**The band gap across crystals of space group Pm and the search for a target value**

Among 14 crystals of space group Pm, we look for a band gap of 4.40 eV, allowing a tolerance of 0.20 eV. The band gap is computed with G0W0@PBE in VASP 6.6.1, one candidate at a time. The geometries were taken from a preceding relaxation with PBEsol. The following table gives the mean atomic mass, which is known for all candidates.

| candidate | mean atomic mass (u) |
|---|---|
| YBiH2O4 | 45.49 |
| KNaH2O2 | 16.02 |
| HfSiGeSnO8 | 43.83 |
| RbNaH2O2 | 23.75 |
| ZrZnAl2N4 | 33.32 |
| Al2GaInAs3P | 61.78 |
| AlGa3As2P2 | 55.99 |
| AlIn3N4 | 53.43 |
| CsNaH2O2 | 31.65 |
| Al2In2AsP3 | 56.43 |
| Ga2In2As3P | 78.10 |
| Al2In2SbAsP2 | 67.78 |
| CdSnH2O4 | 37.14 |
| Ga5InSbAs2P3 | 69.00 |

In crystals of space group Pm, as earlier results show, those with a higher mean atomic mass mostly have a smaller band gap. The search is directed accordingly.

The search begins with ZrZnAl2N4. Its band gap is 3.54 eV.

Since the result is too low, the next candidate should have a lower mean atomic mass. We choose RbNaH2O2, with 23.75 u, and obtain 5.27 eV.

From the last two results, a linear estimate suggests a mean atomic mass of about 28.56 u. We therefore calculate CsNaH2O2, whose mean atomic mass of 31.65 u is the closest left, and obtain 4.99 eV.

The search ends here without a match for the target of 4.40 eV. The results obtained so far, read alongside the guiding rule, indicate that the wanted crystal should have a mean atomic mass between 31.65 u and 33.32 u. No candidate that remains untried has a mean atomic mass in this interval. Of the crystals computed, CsNaH2O2 came closest, with a value of 4.99 eV.